At what pressure does the lattice parameter c of In2Se3 (R3m) come to 28.95 Å, within 0.01 Å? To answer this, we ran calculations with rev-vdW-DF2 in VASP 6.6.1 at a sequence of settings. The calculations could only be carried out at 0, 0.5, 1 and 1.5 GPa, so the answer has to be read from these settings.

The first run, at 0 GPa, gave 29.03 Å.

Since pressure usually shortens the lattice parameters, and the value found so far was too high, the search shifted to 0.5 GPa, where the result was 28.95 Å.

This lies within the tolerance, so the search ended here after two runs.